Screening crystals that contain titanium by Fermi velocity

Which of 11 crystals that contain titanium has a Fermi velocity of 7.2 ×10⁵ m/s, within 0.1 ×10⁵ m/s? I worked through them one at a time with PBE+SOC calculations in GPAW 26.7.0. For the structures I used PBEsol relaxations done in advance, with a different method from the one used here. For each candidate I already had the mean atomic mass, shown in this table.

```json
[
  {"candidate": "TiRu2W (P4/mmm)", "mean atomic mass (u)": 108},
  {"candidate": "TiAg (P4/nmm)", "mean atomic mass (u)": 78},
  {"candidate": "TiSnC2 (R-3m)", "mean atomic mass (u)": 48},
  {"candidate": "Ti2W (I4/mmm)", "mean atomic mass (u)": 93},
  {"candidate": "TiTa (P-3m1)", "mean atomic mass (u)": 114},
  {"candidate": "TiRu (P4/nmm)", "mean atomic mass (u)": 74},
  {"candidate": "TiTaRu2 (P4/mmm)", "mean atomic mass (u)": 108},
  {"candidate": "TiRu2Mo (P4/mmm)", "mean atomic mass (u)": 86},
  {"candidate": "Ti2SiGe (Pmmm)", "mean atomic mass (u)": 49},
  {"candidate": "TiTa (CsCl type)", "mean atomic mass (u)": 114},
  {"candidate": "TiN (rock salt)", "mean atomic mass (u)": 31}
]
```

In earlier results for crystals that contain titanium, the ones with a higher mean atomic mass mostly had a lower Fermi velocity, which is what I used here.

I began with TiAg. Its Fermi velocity comes out at 4.1 ×10⁵ m/s.

To bring the value up, TiN is chosen for its lower mean atomic mass (31 u). Result: 7.2 ×10⁵ m/s.

That does it: TiN gives 7.2 ×10⁵ m/s, close enough to 7.2 ×10⁵ m/s. It took two runs.